### Screening crystals of two elements for a target minimum direct gap

Which of 12 crystals of two elements reaches a minimum direct gap of 1.64 eV, within 0.10 eV? We compute candidates one by one using r2SCAN+D3(BJ) in VASP 6.6.1.

For each candidate, the formation energy is already known from earlier calculations. The table collects these values.

| candidate | formation energy (eV/atom) |
|---|---|
| P2S3 (P2_1/c) | −0.250 |
| SrSe (rock salt) | −2.409 |
| Sb2Se3 (Pnma) | −0.292 |
| TeBr2 (rutile) | −0.320 |
| SnS2 (Fd-3m) | −0.579 |
| As2S3 (P2_1/c) | −0.228 |
| CsBr (P6_3/mmc) | −2.098 |
| MgSe2 (Pa-3) | −1.017 |
| BeS (P-3m1) | −1.132 |
| Sr2Si (antifluorite) | −0.467 |
| PBr2 (P-1) | −0.525 |
| MgI2 (CdI2 type) | −1.471 |

Within crystals of two elements, earlier results show that a higher formation energy mostly means a smaller minimum direct gap. The search relies on this rule for these crystals only. The calculation for Sr2Si, our first pick, gives 0.51 eV. That is too low, so we move to a crystal with a lower formation energy: MgSe2, at −1.017 eV/atom. It gives 2.14 eV. The result lies above the target. Next is SnS2, whose formation energy is higher (−0.579 eV/atom), and it yields 1.59 eV. This crystal fits 1.64 eV, so the search closes after three runs.